**Finding the biaxial strain in its plane that gives HfTiSe2S2 (single layer) the wanted film height**

To find at which biaxial strain in its plane the film height of HfTiSe2S2 (single layer) comes to 3.154 Å, within 0.005 Å, we ran calculations with PET-OMat-S in UPET. Calculations can be run only at the following settings: -1.6, -0.8, 0, +0.8 and +1.6 %.

Starting at +1.6 %, the calculation gives 3.126 Å. The starting setting sat at the edge of what is available, and the value it produced is too low. That leaves only settings on one side. Running +0.8 % next gives 3.151 Å. That result is close enough to 3.154 Å, and the search stops.